Sought: the thickness of a film with (11-20) faces that gives B2PN (P3m1) an electron affinity of 4.36 eV ± 0.07 eV. Method: PBE. Program: CP2K. Calculations are available only at 4.3, 5.8, 7.2 and 8.7 Å.

Starting at 8.7 Å, the value obtained is 3.84 eV.
The value from the first run, taken at the outermost setting, was too low. This left one side of the range open, and 7.2 Å was tried next, with the result 3.85 eV.
Right direction, insufficient step. Continuing to 4.3 Å gives 5.19 eV.
The target lies between the results at 4.3 Å and 7.2 Å, so the next run is at 5.8 Å, between the two. It gives 4.38 eV.
This meets the target within the tolerance. No further runs were made.